## Which biaxial strain in the (111) plane gives TaMo (CsCl type) the wanted density

The goal is the biaxial strain in the (111) plane at which TaMo (CsCl type) has a density of 13.307 g/cm³, to within 0.009 g/cm³. Runs use revPBE in ABINIT. The calculations can be run at 0, +0.5, +1 and +1.5 % and at no other settings.

We start at +1 % and obtain 13.379 g/cm³. So far the result is too high. It is known that stretching a crystal usually lowers its density, so +1.5 % is the next setting to try. It gives 13.310 g/cm³. With this result inside the tolerance, the search is complete.